## The strain along [110] under uniaxial stress at which Sr2HfRuO6 (I4/m) reaches a given transverse strain

The question here is what strain along [110] under uniaxial stress brings the transverse strain of Sr2HfRuO6 (I4/m) to 0.56 %, within 0.05 %. Runs with SevenNet-l3i5 in SevenNet 0.13.0 are used to find it. Calculations exist at -2.4, -1.2, +1.2 and +2.4 %. Settings in between were not run.

A first run is made at +2.4 %. It gives −0.50 %. We know that a crystal that is stretched in one direction usually shrinks across it. With the value so far too low, the next run is placed at +1.2 %. It gives −0.26 %. The last two runs define a straight line that meets the target at about −2.9 %. The nearest setting available is −2.4 %, where the calculation gives 0.56 %. This is within the tolerance, and the search ends after three runs.